Searching point defects in crystals that contain nitrogen for a chosen change in volume per atom

In this example we search among 11 point defects in crystals that contain nitrogen. The goal is a change in volume per atom of 6.2 %, within 0.3 %. We run PET-OMAD-S calculations in UPET 0.3.1, one candidate after another.

We already know the distance to the site's neighbours for every candidate from earlier calculations. Here they are.

```
candidate   crystal structure                                           defect  mean distance to neighbours (Å)
Sc3Ga2InN6                 Cm                       Zn-doped, cell of 24 atoms                           2.2209
ZrHfN2                  P-6m2                                          12.5% P                           2.5870
Ti4V3MoN4                Pmm2                                          12.5% S                           2.1986
TaWN2                   P-6m2                                            25% O                           2.4603
HfTi2CN2                 Immm  10% Bi, −0.8% biaxial strain in the (100) plane                           2.3311
TiMoN2                    P-6                        W-doped, cell of 36 atoms                           2.1018
Ti3VC2N2                  R3m                                          12.5% S                           2.3130
Hf2Ti3N5               I4/mmm                                            20% O                           2.1724
ZrHfCN                   P3m1                                            25% W                           2.2144
HfNbCN                    R3m                                            25% O                           2.3399
Ga2AsN                   P3m1                                         8.33% Ge                           2.3589
```

Earlier work on point defects in crystals that contain nitrogen gives us a hint. If the distance to the site's neighbours is larger, the change in volume per atom is mostly larger as well. We follow this hint when choosing.

We start with Ti3VC2N2 with 12.5% S. The calculation gives 3.1 %. This result is too low. So we pick a crystal with a larger distance to the site's neighbours. We choose TaWN2 with 25% O, whose distance to the site's neighbours is 2.4603 Å. It gives 6.0 %. This crystal fits. The search is over.